For LiCo6P4 (P-6m2), the biaxial strain in the (11-20) plane was sought at which the mean nearest-neighbour distance equals 2.2090 Å, within 0.0020 Å. The answer was obtained from PET-OMAD-S calculations in UPET. Runs can only be carried out at the following settings: -3, -2, -1 and 0 %.

The search was started at 0 %, where 2.2363 Å was obtained. It is known that stretching a crystal usually moves its atoms apart. With the current value too high, the search was therefore moved to −1 %, where 2.2234 Å was found. From a straight line through the last two runs, the target is expected at about −2.1 %. The closest available setting is −2 %, and it gave 2.2079 Å. With this result the target of 2.2090 Å is reached within the tolerance, and the search was ended after three runs.